## A wanted minimum direct gap within a set of crystals of space group Fm-3m

The task is to find, among 9 crystals of space group Fm-3m, one whose minimum direct gap is 2.5 eV to within 0.2 eV. Each candidate is calculated in turn with GLLB-SC in GPAW 26.7.0. Before these calculations, the structures had been relaxed with PBEsol, which is not the method used for the values here. Here are the candidates together with their known mean atomic mass.

```
candidate   mean atomic mass (u)
Li6MgF8                     14.5
Cs2NaInCl6                  61.6
Cs2LiBiBr6                  96.1
Tl2SiF6                     61.2
Cs2AgSbI6                  125.7
Cs2LiYCl6                   57.4
CaTi2GeO6                   30.4
Cs2PbCl6                    76.2
Cs2AgSbCl6                  70.8
```

We can use what is known about crystals of space group Fm-3m. In earlier results, those with a higher mean atomic mass mostly had a smaller minimum direct gap, and we choose the next candidate accordingly.

We begin with Tl2SiF6, which gives 8.1 eV. That is too high, so we turn to a crystal with a higher mean atomic mass: Cs2AgSbI6, with 125.7 u. It gives 1.7 eV. Since we are below the target, we move to a lower mean atomic mass. The candidate is Cs2LiBiBr6 (96.1 u), and it gives 5.2 eV. After three runs, the search ends without a match. The results so far, together with the rule that guided the search, place the wanted crystal at a mean atomic mass between 96.1 u and 125.7 u, but none of the untried candidates falls in that range. The closest result was that of Cs2AgSbI6, at 1.7 eV.